The question is at what pressure the Fermi velocity of AlNi (CsCl type) equals 7.10 ×10⁵ m/s, give or take 0.01 ×10⁵ m/s. Each run is a PBEsol calculation in VASP. Only a fixed set of settings can be run here: 0, 1.5, 3 and 4.5 GPa.

At 0 GPa, the result is 7.04 ×10⁵ m/s.

Too low on the first run, at the edge of the range. Only one direction is left to search. With 1.5 GPa, the result is 7.07 ×10⁵ m/s.

Drawing a straight line through the last two results gives roughly 3.0 GPa. The nearest setting we can use is 3 GPa, and it gives 7.10 ×10⁵ m/s.

That matches 7.10 ×10⁵ m/s within the tolerance, so no more runs are needed.